### Matching a prescribed band gap within crystals that contain germanium

Which of 13 crystals that contain germanium has a band gap of 1.936 eV, to within 0.200 eV? The band gap is obtained candidate by candidate from HSE06@PBE calculations in GPAW. The crystal structures were relaxed beforehand with PBEsol. The candidates and their previously known mean atomic mass are as follows.

\begin{tabular}{lr}
\hline
candidate & mean atomic mass (u) \\
\hline
GeSn3O8 (P2/m) & 46.40 \\
HfGeO3 (I4/m) & 59.82 \\
SiGeSeS3 (P1) & 45.98 \\
Y3GeF5 (P-62m) & 48.26 \\
MgZnGe2O6 (Cm) & 33.09 \\
HfGe2SnO6 (I4/m) & 53.85 \\
Mg2SiGeO6 (R3) & 24.53 \\
Si2GeSnO8 (P2/m) & 31.29 \\
Rb2Ge2I3Br3 (Cm) & 93.66 \\
Hf3Si2GeSn2O16 (Pmm2) & 48.24 \\
Si5GeN8 (I-4) & 23.22 \\
HfGeTe4 (Cmc2\_1) & 126.92 \\
SiGe2SnO8 (P-1) & 35.00 \\
\hline
\end{tabular}

Earlier calculations on crystals that contain germanium indicate that mean atomic mass and band gap mostly move in opposite directions: a higher mean atomic mass usually accompanies a smaller band gap. The candidates are chosen accordingly.

1. The search begins with Si5GeN8, whose band gap comes out as 5.170 eV.
2. The value lies above the target. The search therefore moves to Rb2Ge2I3Br3, with a higher mean atomic mass of 93.66 u, and obtains 0.785 eV.
3. As the result falls short of the target, the next candidate has a lower mean atomic mass. This is HfGeO3, at 59.82 u, which gives 3.006 eV.

The search ended without a match. The results so far and the rule that guided the search place the wanted crystal at a mean atomic mass between 59.82 u and 93.66 u, but none of the untried candidates lies in that range. The closest result was that of HfGeO3, at 3.006 eV.